Matching a required volume per atom within a set of crystals that contain hafnium

This entry documents a search among 12 crystals that contain hafnium for a volume per atom of 13.886 Å³ (tolerance 0.400 Å³), evaluating candidates individually with SevenNet-l3i5 in SevenNet. The mean atomic mass, known for all candidates, is given in the table below.

```
candidate   structure  mean atomic mass (u)
Ba2HfReO6      P4/mmm                 73.54
Hf2N           rutile                123.66
HfS2         fluorite                 80.87
Sr3Zr2HfO9     P4/mmm                 51.19
HfRu        CsCl type                139.78
HfO2           P3_121                 70.16
Zr2HfSiO8        P2/m                 43.08
ZrHfRe2Si2      P-62m                116.38
HfSnS4             Pc                 70.91
HfTi2NbO8          Cm                 41.26
Zr3Hf2O10      I4/mmm                 52.71
ZrHfTiNbO8         P2                 44.87
```

For crystals that contain hafnium, earlier results indicate that mean atomic mass and volume per atom mostly rise together. Candidates with a higher mean atomic mass are therefore expected to have a larger volume per atom. Calculated first, ZrHfRe2Si2 has a volume per atom of 16.100 Å³. As the result exceeds the target, the next candidate should have a lower mean atomic mass. HfS2, with 80.87 u, yields 20.173 Å³. HfS2 moved the result away from the target, showing that the mean atomic mass is not all that matters. To bring the result down, a crystal with a lower mean atomic mass is chosen, namely HfTi2NbO8 at 41.26 u, and it yields 13.388 Å³. A straight line through the last two results puts the target at a mean atomic mass of about 44.17 u. Of the remaining candidates, ZrHfTiNbO8 comes nearest (44.87 u) and gives 13.638 Å³. With this result the target of 13.886 Å³ is met within the tolerance, and this crystal is therefore the answer.